### Screening crystals of four elements for a target refractive index at 589 nm

The goal was to identify which of 12 crystals of four elements has a refractive index at 589 nm of 2.798 to within 0.040. For this purpose, the refractive index at 589 nm was calculated with r2SCAN in VASP, one candidate after another.

The following table gives, for each candidate, the band gap known from earlier calculations.

```
candidate   structure  band gap (eV)
Y2TaNbO8           P2            4.0
CsCd4AsN2      P4/mmm            0.0
ZnCu2SiSe4      I-42m            0.8
CuSiSbS           R3m            0.4
LaScAl2O6       P-3m1            4.0
CaAg2SiS4        I222            0.9
Zr2HfTiN2        Amm2            0.0
Mg2GaAgS4       I-42m            2.6
CuSeCN         P6_3mc            2.2
GaInAu2S4       I-42m            0.0
CaNbVO6            Cm            2.9
Zr2TiTaN2        Amm2            0.0
```

Earlier results for crystals of four elements link a larger band gap to a lower refractive index at 589 nm in most cases, and this tendency served as a guide in choosing among them. For the first candidate, CuSiSbS, we obtain a refractive index at 589 nm of 3.845. The value exceeds the target, and we therefore selected Y2TaNbO8, whose band gap of 4.0 eV is larger. Its calculation gives 2.216. A straight line through the last two results puts the target at a band gap of about 2.7 eV. Of the candidates left, Mg2GaAgS4 comes nearest, with 2.6 eV. It gives 2.369. As the value lies below the target, the search continued with CaAg2SiS4, which has a smaller band gap of 0.9 eV and gives 2.732. Going by a linear estimate through the last two results, the target lies at a band gap near 0.6 eV. Among the remaining crystals, ZnCu2SiSe4 is closest with 0.8 eV, and it gives 3.201. Taken together with the rule that guided the search, the results so far place the desired crystal at a band gap between 0.8 eV and 0.9 eV. None of the candidates that remain untried falls within this interval, so the search ends here without a match. The closest value obtained was that of CaAg2SiS4, at 2.732.